### The maximum atomic spin moment of crystals that contain platinum: finding a suitable crystal

Our task is to find, among 11 crystals that contain platinum, a crystal whose maximum atomic spin moment equals 3.547 μB within 0.100 μB. Calculations with PBEsol in VASP are carried out for one candidate at a time.

The density of states near the Fermi level of each candidate is known from earlier calculations and is listed in the following table.

| candidate | structure | DOS within 0.2 eV of the Fermi level (states/eV per atom) |
|---|---|---|
| CoNiPdPt | P2/m | 1.326 |
| Fe4Co5Pt | Cmmm | 0.963 |
| Fe6CuPt | P4/mmm | 1.191 |
| MnAlPt2 | Heusler | 0.505 |
| Fe2Co2NiPt | Amm2 | 0.892 |
| Ni2PdPt | R-3m | 1.515 |
| CoNi2Pt3Si3 | I-4m2 | 0.735 |
| Co8Pt | I4/mmm | 1.080 |
| Fe3Ni3Pt2 | Pmmm | 0.713 |
| Co3PdPt2 | P4/mmm | 1.139 |
| Mn2PtMo | F-43m | 1.137 |

For crystals that contain platinum, earlier results indicate that the maximum atomic spin moment is mostly smaller where the density of states near the Fermi level is higher. The choice of candidate is guided accordingly.

1. For Fe4Co5Pt, the first candidate, the maximum atomic spin moment is found to be 2.580 μB.
2. This is too low, so a crystal with a lower density of states near the Fermi level is taken next: Fe3Ni3Pt2, with a density of states near the Fermi level of 0.713 states/eV per atom. It gives 2.846 μB.
3. As the result is too low, we proceed to MnAlPt2, whose density of states near the Fermi level of 0.505 states/eV per atom is lower. The calculation gives 3.686 μB.

Consider what the calculations have established. By the guiding rule and the values already obtained, the sought crystal ought to have a density of states near the Fermi level lying between 0.505 states/eV per atom and 0.713 states/eV per atom. Among the candidates not yet examined, none does. The search therefore finds no crystal, and the nearest result remains 3.686 μB for MnAlPt2.